# Searching crystals that contain bismuth for a given band gap

Which crystal, of 11 crystals that contain bismuth, reaches a band gap of 1.857 eV, within 0.100 eV? Candidates are calculated singly with LAK in VASP. Before these calculations, each structure was relaxed with PBEsol.

The table lists the known mean atomic mass for each candidate.

```
candidate    structure  mean atomic mass (u)
Al4Bi2SbP        I-42m                 84.83
NaHf2BiO6        I-42m                 68.49
ScBiO3             R3c                 60.39
ScAl2BiO6           R3                 40.39
NbPb2BiO6         Pmm2                 81.23
PtSnBi2O6          R-3                 82.77
BiSb3Te5Se        Imm2                129.12
Lu3NiPt2Bi3       Imm2                177.86
CuAgPdBi          P3m1                121.70
NaBiTe2           R-3m                121.79
Ba2Sr2BiSb        Imm2                130.11
```

In earlier results for crystals that contain bismuth, mean atomic mass and band gap mostly move in opposite directions. A candidate with a higher mean atomic mass is therefore expected to have a smaller band gap.

The search starts with NaHf2BiO6, which gives 2.993 eV. The result exceeds the target, so a crystal with a higher mean atomic mass follows. PtSnBi2O6, with 82.77 u, gives 0.000 eV. Linear estimate: a mean atomic mass of about 73.91 u. Nearest remaining candidate: NbPb2BiO6, at 81.23 u. Result: 1.809 eV. This crystal meets the target of 1.857 eV, and the search ends after three runs.